# Tuning the minimum direct gap of SnO (Pmn2_1) by number of layers

This section finds, by rVV10 calculations in the unnamed code, the number of layers at which the minimum direct gap of SnO (Pmn2_1) comes within 0.04 eV of 2.27 eV. Calculations are available only at 1, 2, 3 and 4 layers.

Starting at 1 layer, the value obtained is 2.89 eV.

The value from the first run, taken at the outermost setting, was too high. This left one side of the range open, and 2 layers was tried next, with the result 2.47 eV.

The target has not yet been reached in this direction. At 3 layers, further on, the value is 2.28 eV.

The deviation from the target 2.27 eV is within the tolerance, so the search stops here.

Below, each run described above appears in the order it was made.

<table>
<tr><th>layers</th><th>minimum direct gap (eV)</th></tr>
<tr><td>1</td><td>2.89</td></tr>
<tr><td>2</td><td>2.47</td></tr>
<tr><td>3</td><td>2.28</td></tr>
</table>